## Ionisation energy across a set of films with (100) faces

Using PBE in Quantum ESPRESSO 7.5, the ionisation energy of 13 films with (100) faces is calculated one candidate at a time until one lies within 0.09 eV of 5.04 eV.

The table below lists the band gap of each candidate from earlier calculations.

<table>
<tr><th>candidate</th><th>crystal structure</th><th>film</th><th>band gap (eV)</th></tr>
<tr><td>Pb5Te4Se(100)</td><td>C2/m</td><td>13.2 Å</td><td>0.899</td></tr>
<tr><td>Zn4CdS5(100)</td><td>I-4m2</td><td>5.9 Å</td><td>2.001</td></tr>
<tr><td>InAlN2(100)</td><td>Pna2_1</td><td>5.8 Å</td><td>1.225</td></tr>
<tr><td>SiO2(100)</td><td>P4_12_12</td><td>5.1 Å</td><td>5.673</td></tr>
<tr><td>Al2GaIn2Sb5(100)</td><td>Imm2</td><td>6.8 Å</td><td>0.283</td></tr>
<tr><td>ZnHg4Te5(100)</td><td>I-4m2</td><td>9.3 Å</td><td>0.658</td></tr>
<tr><td>Na5Br4Cl(100)</td><td>I4/mmm</td><td>4.2 Å</td><td>3.897</td></tr>
<tr><td>Sr2MgWO6(100)</td><td>I4/m</td><td>8.4 Å</td><td>1.943</td></tr>
<tr><td>Pb4TeS3(100)</td><td>C2/m</td><td>21.3 Å</td><td>0.738</td></tr>
<tr><td>Sc4InN5(100)</td><td>I4/m</td><td>10.8 Å</td><td>1.179</td></tr>
<tr><td>Si2Sn(100)</td><td>C2/m</td><td>6.2 Å, H-capped</td><td>1.086</td></tr>
<tr><td>TiWO5(100)</td><td>Pmn2_1</td><td>3.8 Å</td><td>2.703</td></tr>
<tr><td>Li4AgCl5(100)</td><td>I4/mmm</td><td>7.5 Å</td><td>3.092</td></tr>
</table>

Earlier results for films with (100) faces show that those with a larger band gap mostly have a higher ionisation energy. This trend guides the choice of candidates.

For the first candidate, Na5Br4Cl(100), the ionisation energy comes out as 6.20 eV.

This is too high, so a crystal with a smaller band gap is next: TiWO5(100), with a band gap of 2.703 eV. It gives 6.95 eV.

The result for TiWO5(100) moved away from the target, against the rule of thumb, so the band gap is not all that counts. The search continues. Being above the target, this calls for a smaller band gap. Al2GaIn2Sb5(100), at 0.283 eV, gives 4.76 eV.

A straight line through the last two results puts the target at a band gap of about 0.592 eV. Of the remaining candidates, ZnHg4Te5(100) comes nearest (0.658 eV) and gives 4.98 eV.

This crystal satisfies the tolerance and is the one looked for, and the search concludes after four runs.